The question here is at which pressure the c-axis thermal expansion coefficient at 300 K of ZrO2 (P4_2/nmc) reaches 10.07 ×10⁻⁶/K, within 0.30 ×10⁻⁶/K. We answer it with r2SCAN calculations in VASP 6.6.1. The settings we can run are 0, 5, 10, 15 and 20 GPa, and those are the only ones available to us.

The first run is at 0 GPa, and it gives 13.18 ×10⁻⁶/K. Since the first run sat at one end of the range and its value was already too high, there is only one direction left to go. So we move to 5 GPa, which gives 10.07 ×10⁻⁶/K. This result is close enough to the target of 10.07 ×10⁻⁶/K, which ends the search.